A search of films with (100) faces for a specified ionisation energy

Among 13 films with (100) faces, one is sought whose ionisation energy equals 6.114 eV within 0.070 eV. The candidates are calculated one after the other with r2SCAN in GPAW.

The band gap of each candidate is known from earlier calculations and is listed below.

| candidate | crystal structure | film | band gap (eV) |
|---|---|---|---|
| InI(100) | Cmcm | 9.5 Å | 2.030 |
| Cd2SeS(100) | Pmn2_1 | 8.4 Å | 1.921 |
| Zn3TeSeS(100) | Imm2 | 4.0 Å | 2.372 |
| ZnSn2O3(100) | C2/m | 4.4 Å | 0.950 |
| Hf2N2O(100) | C2/m | 17.7 Å | 2.365 |
| In3SbAs2(100) | I-4m2 | 8.8 Å | 0.922 |
| HfSnO4(100) | Cmmm | 6.8 Å | 2.371 |
| CdHgS2(100) | Pmn2_1 | 8.5 Å | 1.716 |
| AlInAsP(100) | Pmn2_1 | 4.1 Å | 2.204 |
| Cd2Sn3O8(100) | C2/m | 10.6 Å | 2.264 |
| AlGa4As5(100) | Imm2 | 8.1 Å | 1.392 |
| SiSn(100) | Imm2 | 6.3 Å, H-capped | 1.592 |
| CdBiS2Br(100) | C2/m | 19.9 Å | 1.093 |

Earlier results for films with (100) faces show that those with a larger band gap mostly have a higher ionisation energy. This guides the choice of candidates.

For ZnSn2O3(100), the first candidate, the calculation gives 4.749 eV. Since the value is too low, a candidate with a larger band gap is chosen, namely CdHgS2(100) (1.716 eV). The calculation gives 6.152 eV. This lies within the tolerance, and the crystal is accordingly the one sought.